For TaNb2VO10 (Pm), the strain along [010] under uniaxial stress giving a band gap of 1.70 eV, with a tolerance of 0.01 eV, was searched for. The calculations were carried out at the r2SCAN level using VASP. The crystal structures had been relaxed beforehand with PBE. Runs are available at -2.4, -1.2, 0, +1.2 and +2.4 % only.

At +2.4 %, a value of 1.66 eV was obtained in the first run. A value below the target was obtained in the first run, which used a setting at one end of the range. The search is therefore continued on the one remaining side, with 0 %. The result is 1.76 eV. A straight line through the last two runs reaches the target at about +1.4 %. The nearest available setting, +1.2 %, was used next and gave 1.71 eV. This lies within the tolerance, and the search is ended.

The following table lists every run in the sequence in which it was carried out.

| strain (%) | band gap (eV) |
|---|---|
| 2.4 | 1.66 |
| 0 | 1.76 |
| 1.2 | 1.71 |